The question was at which shear strain between [010] and [100] the minimum direct gap of TaNbO5 (P2/m) reaches 2.137 eV, within 0.003 eV. We answered it with PBEsol calculations in SIESTA 5.4.2. The possible settings were 0, +1.12, +2.25 and +3.38 %, and runs were restricted to these.

The first run, at 0 %, gave 1.986 eV. After the first run at the end of the range gave too low a value, the only settings left were on one side of it. We ran +2.25 % next. The result was 2.136 eV. This was close enough to 2.137 eV, which ended the search after two runs.